Calculations with PW91 in SIESTA 5.4.2 are used to find the biaxial strain in the (001) plane at which the volume per atom of MnF2 (rutile) comes to 13.781 Å³, within 0.020 Å³. Runs are possible at 0, +1.2, +2.4 and +3.6 %, and not at any setting in between.

A first run is made at 0 %. It gives 13.281 Å³.
Here the value is too low, and stretching a crystal usually gives it more volume. This points to +1.2 % as the next setting, which yields 13.436 Å³.
Drawing a straight line through the two latest points puts the target at roughly +3.9 %. At +3.6 %, the nearest available setting, the result is 13.775 Å³.
The result lies within the tolerance, and the search stops here.

All runs from the preceding steps appear in the table below, kept in the order in which they were made.

```
strain (%),volume per atom (Å³)
0,13.281
1.2,13.436
3.6,13.775
```